Target: a band gap of 1.106 eV, within 0.040 eV, among 11 crystals that contain tellurium. Each candidate is calculated in turn using PBE+D3(BJ) in CP2K 2026.2. The crystal structures had been relaxed beforehand with PBEsol.

Listed below is the mean atomic mass of each candidate, known beforehand.

\begin{tabular}{lrr}
\hline
candidate & structure & mean atomic mass (u) \\
\hline
NaSbTeSe & R3m & 87.83 \\
MgZnCdTe3 & P3m1 & 97.48 \\
ZnCd3HgTe5 & Cm & 124.12 \\
K3NaTeSO8 & P3m1 & 30.57 \\
Zn6TeSe3S2 & P2 & 68.41 \\
GaBTeO2 & Cc & 48.03 \\
Cd3Hg3Te4Se2 & P3m1 & 133.95 \\
ZnCdHgTe3 & P3m1 & 126.86 \\
Ag2As2Te3S3 & Cm & 84.46 \\
AlInTe3 & R-3 & 104.92 \\
ZnCd7Te8 & P3m1 & 117.07 \\
\hline
\end{tabular}

The choice is guided by earlier results for crystals that contain tellurium: where the mean atomic mass is higher, the band gap is mostly smaller.

1. The search starts with ZnCd3HgTe5, which gives 0.476 eV.
2. As the value is below the target, MgZnCdTe3 is chosen next for its lower mean atomic mass of 97.48 u. It yields 1.084 eV.

The search ends with this crystal, which meets the target after two runs.